This entry searches 12 films that contain tellurium for a band gap of 1.00 eV, allowing a deviation of 0.10 eV. Each candidate is calculated separately with PBEsol in VASP.

Previous calculations have established the mean nearest-neighbour distance of all candidates. The values are collected in the table that follows.

\begin{tabular}{lrrr}
\hline
candidate & crystal structure & film & mean nearest-neighbour distance (Å) \\
\hline
BaTeO3(001) & P2\_1/m & 6.8 Å & 2.05 \\
YAgTe2(100) & P-42\_1m & 13.8 Å & 2.82 \\
MgTe(11-20) & wurtzite & 4.6 Å & 2.73 \\
PbTe(001) & rock salt & 12.9 Å & 3.06 \\
LaSbTe(100) & P4/nmm & 6.5 Å & 3.11 \\
EuTe(001) & rock salt & 12.7 Å & 3.15 \\
Bi2TeO2(101) & I4/mmm & 7.6 Å & 2.36 \\
HfTeO(11-20) & P3m1 & 7.1 Å & 2.21 \\
In2TeS(110) & Pmn2\_1 & 7.8 Å & 2.70 \\
TeO2(101) & P4\_32\_12 & 8.1 Å & 1.91 \\
SbTe(10-10) & P-3m1 & 12.4 Å & 2.90 \\
RbHfAgTe3(010) & P2\_1/m & 6.2 Å & 2.87 \\
\hline
\end{tabular}

For films that contain tellurium, previous results indicate that the band gap is mostly smaller where the mean nearest-neighbour distance is larger. The choice of the next candidate is based on this trend. The first calculation concerns In2TeS(110), and the result is 0.75 eV. Since the value is too low, Bi2TeO2(101) is calculated next, its mean nearest-neighbour distance (2.36 Å) being smaller. The result is 0.94 eV. The calculation for Bi2TeO2(101) gives 0.94 eV, which satisfies the target of 1.00 eV. In all, two runs were made.